We now ask which of 12 crystals that contain selenium has a formation energy of −0.3973 eV/atom, within 0.0200 eV/atom. The formation energy is calculated with PBEsol in VASP, one candidate at a time. Below, the candidates are listed with their mean atomic mass, which we know beforehand.

```
candidate      structure  mean atomic mass (u)
Sr2FeMoSe6         Fm-3m                  80.1
Li3AgSe2            Cmme                  47.8
Sn3Te2Se          I4/mmm                 115.1
Mg4As2Se          P4/mmm                  46.6
Sn2Pb2SeS3        I4/mmm                 103.4
Cd3HgSe4              Pm                 106.7
Cd4Te3Se            Amm2                 113.9
Hg6TeSe2S3            Cm                 132.1
Pb2TeSe              R3m                 155.2
CaMgZn2Sn2Se8         C2                  76.0
Zn4HgTe2Se3          R3m                  95.4
Mg2HgTe2Se          Imm2                  97.2
```

To choose among the candidates, we use a trend seen in earlier results for crystals that contain selenium: those with a higher mean atomic mass mostly show a higher formation energy. For Sn2Pb2SeS3, the first crystal we calculate, the formation energy is −0.4921 eV/atom. This is too low, so we turn to a crystal with a higher mean atomic mass: Sn3Te2Se, whose mean atomic mass is 115.1 u. It gives −0.3232 eV/atom. A linear estimate gives a mean atomic mass of about 110.0 u. Among the remaining candidates, Cd3HgSe4 comes closest at 106.7 u. It gives −0.4617 eV/atom. From a linear estimate based on the last two runs, the target should lie at a mean atomic mass near 110.6 u. The closest candidate left is Cd4Te3Se, with 113.9 u. Its result is −0.4093 eV/atom. Since this falls within the tolerance, this crystal is the answer, found after four runs.